## The mean nearest-neighbour distance of GaIn4As2P3 (R3m) as a function of biaxial strain in the (0001) plane

At which biaxial strain in the (0001) plane does GaIn4As2P3 (R3m) have a mean nearest-neighbour distance of 2.512 Å, within 0.002 Å? Calculations with PBEsol in VASP 6.6.1 provide the answer. The calculations can only be run at the following settings: -2.4, -1.2, 0, +1.2 and +2.4 %.

The first run, at 0 %, gives 2.522 Å. Our current result is too high. We know from physics that stretching a crystal usually moves its atoms apart. This points to -1.2 % as the next setting, and the calculation gives 2.511 Å. This result is close enough to the target of 2.512 Å, and the search stops after two runs. An interpolation between the runs suggests that the value would be exactly 2.512 Å at about -1.09 %.